Target: an electronic permittivity of 6.2, within 0.1. Candidates: 13 crystals of space group R-3. I calculate them one by one with LDA, in VASP 6.6.1.

From previous calculations, the candidates have the following minimum direct gaps:

```
candidate,minimum direct gap (eV)
Li2TiMoO6,1.9
CsAsF6,5.6
YAlO3,4.7
MgTiO3,3.6
Li2HfMoO6,2.4
Li2MoSnO6,2.8
MgSiO3,6.6
La2AlGaO6,4.3
MgSnO3,3.1
La2ScAlO6,4.4
Li2ZrMoO6,2.4
La2YAlO6,4.3
ScAlO3,4.5
```

Previous results for crystals of space group R-3 link minimum direct gap and electronic permittivity. Those with a larger minimum direct gap mostly have a lower electronic permittivity, and I choose on that basis.

I begin with La2YAlO6 and get an electronic permittivity of 4.8. Below target. The next choice is Li2MoSnO6, with a smaller minimum direct gap of 2.8 eV, giving 5.7. A linear estimate gives a minimum direct gap of about 2.0 eV. Among the remaining candidates, Li2TiMoO6 is closest with 1.9 eV. It gives 8.2. The result is above the target, so the next pick has a larger minimum direct gap. That is Li2HfMoO6, with 2.4 eV, and it gives 6.2. This crystal fits, which ends the search.